Finding the biaxial strain in the (001) plane that gives Cs2BrCl (P4/mmm) a wanted in-plane stress

For Cs2BrCl (P4/mmm), we search for the biaxial strain in the (001) plane that yields an in-plane stress of 0.6 GPa, allowing a deviation of 0.1 GPa. Each trial is a calculation with r2SCAN in VASP 6.6.1. The settings available for the runs are limited to -3, -1.5, +1.5 and +3 %.

The first run, at +3 %, gives 1.0 GPa. The result up to this point is too high. It is known that more stretching needs more tensile stress, so the setting has to be shifted accordingly, and with -1.5 % the calculation gives -0.6 GPa.

The linear estimate based on the two most recent runs is about +1.9 %. Since +1.5 % is the nearest setting available, we calculate there and find 0.5 GPa. This lies within the tolerance of the target, so the search ends here.